This search sought the strain along [11-20] under uniaxial stress giving TaNbN2 (P3m1) a density of 11.995 g/cm³, within 0.010 g/cm³. All runs used PBEsol with VASP. Runs were possible only at -2, -1, 0, +1 and +2 %.

Run 1 was made at -2 % and gave 12.120 g/cm³.

The value so far was too high. Since stretching a crystal usually lowers its density, the next run used 0 %, which gave 11.998 g/cm³.

That met the target of 11.995 g/cm³ within the tolerance, which closed the search.